The question is which pressure brings the volume per atom of ZrSnPb2O6 (Fm-3m) to 13.555 Å³, within 0.030 Å³. Each run uses PET-MAD-S 1.6 in UPET. Runs can be made at 0, 2.5, 5 and 7.5 GPa and at no other settings.

The search starts at 0 GPa and gets 13.937 Å³.
The value so far is too high. Since pressure lowers the volume per atom, the next run uses 5 GPa, which gives 13.555 Å³.
This is within tolerance of the target, 13.555 Å³, and the search ends after two runs.